One candidate at a time, HSE06 calculations in the unnamed plane-wave code give the band gap of 11 crystals of space group C2/m, until one reaches 2.85 eV within 0.10 eV. For all candidates, the mean atomic mass is known beforehand:

```
candidate   mean atomic mass (u)
Ba2CuP2O8                     41
MgVO2                         27
FeRu5Sn6                     106
AlGa2Au3O6                    71
Mg6TeSe5                      56
YSc2Cu3O6                     39
Y3Sc2InN6                     46
Al2GaCu3S6                    42
Ba2Cu2O3                      64
SnPb3Se4                     132
Mn2As2O7                      34
```

Earlier results for crystals of space group C2/m show that those with a higher mean atomic mass mostly have a smaller band gap. The search uses this to choose the next candidate.

The search starts with Y3Sc2InN6, which gives 1.67 eV.

With the value too low, MgVO2 follows, with a lower mean atomic mass of 27 u. It yields 2.85 eV.

The result is close enough to the target, and the search stops at this crystal.